The aim here is to find the biaxial strain in the (100) plane at which Sr2CuWO6 (I4/m) attains a strain normal to the plane of -1.1 %, to within 0.1 %. The answer comes from calculations with PBEsol, run in GPAW 26.7.0. Within this study, a crystal can be computed at -1.5, -0.75, +0.75 and +1.5 % only.

The first run, at -0.75 %, gives 0.6 %.
It is well established that a crystal that is stretched in a plane usually gets thinner across it. As the current result was too high, the setting +0.75 % was the sensible next choice, and it returned -0.6 %.
A linear estimate from the two most recent results points to roughly +1.38 %. The closest setting that can be used is +1.5 %, and it yields -1.1 %.
That is close enough to the target of -1.1 %, so the search stops after three runs.

The table below lists every run described above, in the order in which the runs were carried out.

| strain (%) | normal strain (%) |
|---|---|
| -0.75 | 0.6 |
| 0.75 | -0.6 |
| 1.5 | -1.1 |